**A search among crystals of three elements for a prescribed formation energy**

Among 11 crystals of three elements, we seek one with a formation energy of -2.12 eV/atom to within 0.08 eV/atom, calculating the formation energy with PBE in the unnamed code for one candidate at a time. Previously computed values of the mean nearest-neighbour distance are collected for all candidates in the following table.

```
candidate  structure  mean nearest-neighbour distance (Å)
ScAlP2          P3m1                                2.430
Ti2CuAg         P4mm                                2.703
Pb3Se2S         Immm                                3.047
Ni4SiGe3          Pm                                2.337
HfTi3O8           Pm                                1.869
K2PtF6         P-3m1                                2.187
TiSn3O8         C222                                2.020
InMo3Te3      P6_3/m                                2.869
Ti2Sn3O10    P-42_1m                                2.007
GaAlP2          P3m1                                2.382
ScInN2        P4/mmm                                2.299
```

For crystals of three elements, earlier data suggest that the formation energy is mostly higher where the mean nearest-neighbour distance is larger, which is used to direct the search.

1. We begin with Pb3Se2S, for which the formation energy is -0.56 eV/atom.
2. The result is above the target, so ScAlP2, with a smaller mean nearest-neighbour distance of 2.430 Å, is calculated next and gives -0.75 eV/atom.
3. With the value too high, a smaller mean nearest-neighbour distance is sought, and Ti2Sn3O10 (2.007 Å) is selected. It returns -2.16 eV/atom.

This crystal therefore meets the criterion of -2.12 eV/atom, and the search concludes after three runs.